At which biaxial strain in the (001) plane does the mean nearest-neighbour distance of In3Ag (I4/mmm) reach 3.161 Å, within 0.001 Å? This section answers the question with PBEsol calculations in VASP 6.6.1. Keep in mind that the settings are fixed in advance. Only -2, -1, 0, +1 and +2 % can be used.

The search begins with a run at 0 %, which gives 3.164 Å. We know that stretching a crystal usually moves its atoms apart. With the current value too high, this points to -2 % as the next setting, which gives 3.129 Å. Since the results at -2 % and 0 % lie on either side of the target, we try -1 %, which lies between them. This gives 3.161 Å. This is within the tolerance, so the search ends after three runs.